Which of the crystals that contain nickel comes closest to a target net spin moment per atom?

We look for a crystal with a net spin moment per atom of 1.73 μB, give or take 0.05 μB, among 9 crystals that contain nickel. The calculations use SCAN+rVV10 in VASP and are done for one candidate at a time. We start from known values. The mean nearest-neighbour distance of each candidate has been calculated before, and the table shows the results.

```
candidate  structure  mean nearest-neighbour distance (Å)
NiO             R-3m                                2.075
NiO        rock salt                                2.083
Ti2FeNiO6         R3                                1.916
FeNiPd2         P2/m                                2.597
FeCo2Ni         P2/m                                2.454
NiO        CsCl type                                2.233
Hf2FeNiO6         R3                                2.023
FeNiPt2         P2/m                                2.601
FeNi          P4/mmm                                2.485
```

Among crystals that contain nickel, a larger mean nearest-neighbour distance mostly goes with a larger net spin moment per atom, according to earlier results. This helps us choose the next candidate.

Our first choice is NiO (rock salt), which gives 1.00 μB. The value falls short, which points to a crystal with a larger mean nearest-neighbour distance. For FeCo2Ni (mean nearest-neighbour distance 2.454 Å) the calculation yields 1.76 μB. This crystal meets the requirement, and we stop here after two runs.